Finding the share of Ni replaced by Mg that gives KNiF3 (cubic perovskite) the net spin moment per atom we want

We now use VASP and optB86b-vdW+U to find out at what share of Ni replaced by Mg the net spin moment per atom of KNiF3 (cubic perovskite) comes to 0.196 μB, allowing a tolerance of 0.020 μB. Before these calculations, the crystal structures were relaxed with a different method, r2SCAN. Runs are possible at 0, 25, 50 and 75 %, and at no other settings in between or beyond these.

We begin at 0 %, which gives 0.400 μB.

Our first run sat at one end of the range of settings, and the value it gave was too high. The only way forward is towards the other end, so we try 50 % next and obtain 0.200 μB.

That falls within the tolerance, and the search is complete.